This section looks at the volume per atom of ZnCd2Te3 (P3m1). We look for the biaxial strain in the (0001) plane where it equals 31.22 Å³, within 0.07 Å³. All runs use PBEsol in Quantum ESPRESSO. The runs are limited to -3.6, -2.4, -1.2 and 0 %.

We start at -3.6 %. The result is 30.75 Å³. The result was too low, so the setting had to change. From physics, stretching a crystal usually gives it more volume. This points to -2.4 %, which gave 31.23 Å³. This is within the tolerance of the target, so the search ends.